Below, the biaxial strain in the (001) plane is varied for WMoN2 (Pnnm) until its density lies within 0.020 g/cm³ of 12.813 g/cm³. The calculations were done in VASP with PBE. Calculations are available only at the following settings: -1.6, -0.8, 0, +0.8 and +1.6 %.

The search begins with a run at 0 %. The result is 12.583 g/cm³. The value so far is too low. Since stretching a crystal usually lowers its density, the next run moves to -1.6 %, which gives 12.824 g/cm³. Since this is within the tolerance, the search is complete. An interpolation between the runs suggests that exactly 12.813 g/cm³ corresponds to about -1.527 %.